The aim is to find the biaxial strain in the (001) plane at which TiSi2O6 (C2) has a minimum direct gap of 4.18 eV, to within 0.01 eV. Runs are made with PBE in CP2K 2026.2. Possible runs are restricted to the settings -3, -2, -1 and 0 %.

A first calculation at 0 % gives 4.14 eV. Next run: -1 %, which gives 4.18 eV. It was chosen because the first run used a setting at one end of the range and gave too low a value, so all remaining candidates lie on one side. Since this lies within the tolerance, the setting is accepted and the search ends.